The work function of films with (0001) faces: finding a match to a target

The task: find which of 11 films with (0001) faces reaches a work function of 4.754 eV, within 0.070 eV, calculating one candidate at a time with PBE in VASP 6.6.1. Known values of mean nearest-neighbour distance from earlier calculations:

\begin{tabular}{lrrr}
\hline
candidate & crystal structure & film & mean nearest-neighbour distance (Å) \\
\hline
Rh3W(0001) & P6\_3/mmc & 6.6 Å & 2.64 \\
Co2Cu(0001) & – & 12 Å, Cu at the surface & 2.45 \\
Zr(0001) & hcp & 5.2 Å & 2.96 \\
In3Ni2(0001) & P-3m1 & 16.1 Å & 2.67 \\
WSi2(0001) & P6\_222 & 6.6 Å & 2.53 \\
CoCu2(0001) & P-3m1 & 19.0 Å & 2.52 \\
Ir2Ru(0001) & CdI2 type & 13.4 Å & 2.67 \\
EuCd2As2(0001) & P-3m1 & 21.8 Å & 2.81 \\
HfPd3(0001) & P6\_3/mmc & 16.3 Å & 2.76 \\
ZnIr2Si2(0001) & P-3m1 & 11.0 Å & 2.43 \\
Mg3Au(0001) & P6\_3/mmc & 8.5 Å & 2.79 \\
\hline
\end{tabular}

The choice is guided by earlier results for films with (0001) faces: where the mean nearest-neighbour distance is larger, values of work function are mostly lower. First comes Rh3W(0001), which gives 5.197 eV. The value is too high, so HfPd3(0001) is tried next for its larger mean nearest-neighbour distance of 2.76 Å. It gives 4.849 eV. A linear estimate from the last two results points to a mean nearest-neighbour distance of about 2.79 Å. The nearest remaining candidate is Mg3Au(0001), at 2.79 Å, which gives 3.215 eV. Of all three runs, the one closest to the goal was that of HfPd3(0001), at 4.849 eV. By the results so far and the guiding rule, the crystal sought should have a mean nearest-neighbour distance between 2.76 Å and 2.79 Å, yet no candidate still untried lies there, and the search ends.